### Selection by electron affinity among films that contain aluminium

revPBE+D3(BJ) calculations in CP2K are used to identify, among 11 films that contain aluminium, a crystal whose electron affinity equals 3.84 eV within 0.03 eV. One candidate is calculated at a time. All calculations were carried out on structures previously relaxed with PBEsol.

For each candidate, the band gap obtained in earlier calculations is summarised in the table below.

```
candidate,crystal structure,film,band gap (eV)
Al5SbAs4(11-20),R3m,8.2 Å,0.965
AlP(110),zinc blende,11.6 Å,1.290
AlIn4Sb2P3(010),Cm,8.5 Å,1.189
GaAlAs2(11-20),R3m,12.1 Å,0.982
AlIn2Cu3O6(100),C2/m,21.1 Å,0.223
GaAlP2(010),Pmc2_1,20.0 Å,1.721
AlGaSbP(11-20),R3m,8.2 Å,0.981
Al2Ga2InAs5(100),I-4m2,8.1 Å,1.013
AlInBAs3(100),Imm2,3.8 Å,0.609
AlIn2BN4(100),I-4,11.4 Å,0.372
AlGaBP3(010),Imm2,3.6 Å,1.324
```

The choice of candidates is guided by earlier results for films that contain aluminium, in which those with a larger band gap mostly show a smaller electron affinity.

For AlIn2BN4(100), chosen as the starting candidate, the electron affinity is found to be 4.52 eV. As the result is too high, Al5SbAs4(11-20) is calculated next, its band gap of 0.965 eV being larger. It yields 4.21 eV. From a straight line through the two most recent results, a band gap of about 1.673 eV is expected to meet the target. GaAlP2(010) (1.721 eV) comes closest among those left and gives 3.67 eV. Linear estimation based on the last two results indicates a band gap of roughly 1.483 eV. The candidate nearest to this, AlGaBP3(010) at 1.324 eV, results in 3.86 eV. The target of 3.84 eV is thus met by this crystal, and no further candidates were examined.